Here's a search through 15 crystals that contain selenium for a static permittivity of 4 (tolerance 1). Each static permittivity is a PBEsol calculation in VASP, done one candidate at a time. These are the band gap values from earlier calculations, one per candidate:

```
candidate      structure  band gap (eV)
Rb4TiSe4           P-43m           2.19
NaMg2AlSe4         I-42m           2.42
Na6SeS2           I4/mmm           2.21
Na4Mg2SeS3          Fmm2           2.56
Mg5Se4S             Immm           1.78
CaMg3Se4           Pm-3m           1.48
Ga2In2SeS3            Pm           1.08
ScAl2InSe6            R3           1.29
Li3TaSe3S            R3m           2.69
Sr2TeSe           P4/mmm           1.71
Li2Ga2TeSe3           C2           1.95
CuSeCN               R3m           1.82
Zn3SeS2           P6_3mc           1.56
Cs2TiAg2Se4     P4_2/mcm           1.23
MgSe         zinc blende           2.52
```

Looking at earlier results for crystals that contain selenium, those with a larger band gap tend to have a lower static permittivity. I used that to pick candidates.

Starting with Rb4TiSe4, the calculated static permittivity is 8. Since the result is above the target, I picked a crystal with a larger band gap, Na4Mg2SeS3 with 2.56 eV, and got 7. That's above the target. Next is Li3TaSe3S, whose band gap is larger at 2.69 eV, and it gives 4. This one meets the target of 4, so the search ends here after three runs.